## Setting biaxial strain in the (001) plane to reach a chosen median optical transition energy in Ba3In2O6 (I4/mmm)

For Ba3In2O6 (I4/mmm), the question is which biaxial strain in the (001) plane yields a median optical transition energy of 10.509 eV, within 0.020 eV. The answer is sought through r2SCAN (shifted to the SCAN0 gap) calculations performed with VASP. Calculations are available only at the following settings: -2.4, -1.6, -0.8 and 0 %.

Starting at -1.6 %, the value obtained is 10.655 eV. The value exceeds the target, and one run alone does not indicate the direction of change. A second run at -2.4 % yields 10.809 eV.

The straight line through the previous two results meets the target at about -0.84 %. Taking the nearest available setting, -0.8 %, the value obtained is 10.500 eV. With this result inside the tolerance, the search stops.